Which of 12 crystals that contain tin has an elastic constant C12 of 52.83 GPa, within 3.00 GPa? The elastic constant C12 is calculated with MACE-MPA-0 in MACE 0.3.16, one candidate at a time.

The volume per atom of each candidate is known from earlier calculations and is listed below.

```
candidate           volume per atom (Å³)
Ni3Cu3Sn2 (R3m)                    13.62
Ba2ZrSnO6 (Fm-3m)                  15.00
Co3Ni4Sn4 (P3m1)                   14.59
Au2PtSnO4 (P-3m1)                  15.26
Sn3N4 (P31c)                       17.28
Zr2CoAuSn2 (R3m)                   21.11
CdSnTeS (R3m)                      27.11
HfSnPb2O6 (P4/mmm)                 14.15
InCuGeSnO6 (R3)                    11.90
SrCaSn2O6 (Fm-3m)                  13.67
Cr3SnP (P-42_1m)                   15.39
Si9Sn5 (R3m)                       25.43
```

In earlier results for crystals that contain tin, the volume per atom and the elastic constant C12 mostly move in opposite directions: a larger volume per atom comes with a lower elastic constant C12. The search uses this.

The search starts with Au2PtSnO4, which gives 90.86 GPa. To bring the value down, a candidate with a larger volume per atom is taken: Zr2CoAuSn2, at 21.11 Å³. The result is 95.81 GPa. Contrary to the expected tendency, Zr2CoAuSn2 lies further from the target than before. The volume per atom alone does not decide the outcome, and the search goes on. Since the value is too high, the search moves to a larger volume per atom. CdSnTeS, with 27.11 Å³, gives 33.25 GPa. Joining the last two results by a straight line gives a volume per atom of about 25.23 Å³ for the target. Si9Sn5, whose volume per atom is 25.43 Å³, is the nearest remaining choice and gives 54.88 GPa. The search is complete. This crystal is the one that was looked for.